This search looks for the share of Mg replaced by Cd that brings the lattice parameter a of MgZnSeS (P3m1) to 3.9782 Å within 0.0020 Å. All runs use r2SCAN+rVV10 in the unnamed plane-wave code. For now, the runs are limited to the settings 0, 33.3, 66.7 and 100 %.

At 33.3 %, the first result is 3.9881 Å. As the value is above the target and the direction is not yet known, a run at 66.7 % follows. The result is 4.0014 Å.

Next, 0 % is chosen as the setting nearest to 8 %, where a straight line through the last two runs meets the target. It gives 3.9782 Å. The search is complete after three runs, since the value meets the tolerance.